# Finding the shear strain between [11-20] and [1-100] that gives Ti3Mo3C2N4 (P-3m1) the wanted mean nearest-neighbour distance

The aim here is to find the shear strain between [11-20] and [1-100] at which Ti3Mo3C2N4 (P-3m1) has a mean nearest-neighbour distance of 2.1582 Å, within 0.0005 Å. The calculations use r2SCAN in the unnamed plane-wave code. The available runs cover 0, +1.2, +2.4 and +3.6 %, and nothing in between or beyond.

The search begins at 0 %, with a result of 2.1613 Å.
An extreme setting was tried first. The value there is too high. Only one direction is left open. Setting +2.4 % is run next. It yields 2.1545 Å.
The last two points, joined by a straight line, hit the target at about +1.1 %. At +1.2 %, the nearest setting on offer, the result is 2.1579 Å.
That counts as a match for the target, and the search ends here after three runs.